A crystal with a band gap of 4.363 eV, to within 0.050 eV, is to be found among 8 crystals that contain gallium. Each candidate is calculated in turn with r2SCAN50 in VASP. Prior to these calculations, all structures were relaxed with r2SCAN. Below, the mean atomic mass, already known for every candidate, is listed.

```
candidate    structure  mean atomic mass (u)
Ga4AsP3          P-43m                    56
ScGa5N6          P-4m2                    40
Ga4BiP3          P-43m                    73
Ga3In2P5           R3m                    59
Ga4SbP3          P-43m                    62
GaP           wurtzite                    50
Ga3In2N5           R3m                    51
GaP        zinc blende                    50
```

Among crystals that contain gallium, a higher mean atomic mass has mostly been found together with a smaller band gap in earlier results, and the selection was guided accordingly.

1. Ga4BiP3 is calculated first. A band gap of 2.595 eV is obtained.
2. Since the value is too low, a candidate with a lower mean atomic mass is chosen. Ga4AsP3 (56 u) gives 3.947 eV.
3. A straight line through the last two results puts the target at a mean atomic mass of about 51 u. Of the remaining candidates, Ga3In2N5 comes closest with 51 u, and it gives 4.014 eV.
4. A crystal with a lower mean atomic mass is required, as the last value is too low. GaP (wurtzite), whose mean atomic mass is 50 u, yields 4.380 eV.

A value of 4.380 eV is obtained for GaP (wurtzite), which meets the target after four runs.